### Which share of Ti replaced by Zr brings Ti4Al3Ga (Pmmm) to the wanted volume per atom

You wanted to know at which share of Ti replaced by Zr Ti4Al3Ga (Pmmm) has a volume per atom of 19.286 Å³, to within 0.200 Å³. I ran PBE in the unnamed code at several settings to find out. For the setting itself, the options are limited to 0, 25, 50, 75 and 100 %.

The first run, at 0 %, gave 16.103 Å³. Because the starting run was at the edge of the settings and fell short, the candidates narrowed to one side. Running 25 % gave 16.916 Å³. Drawing a straight line through the last two results puts the target near 98 %, so I went to the closest setting, 100 %, and got 19.217 Å³. This lands close enough to the target of 19.286 Å³, and the search ended after three runs.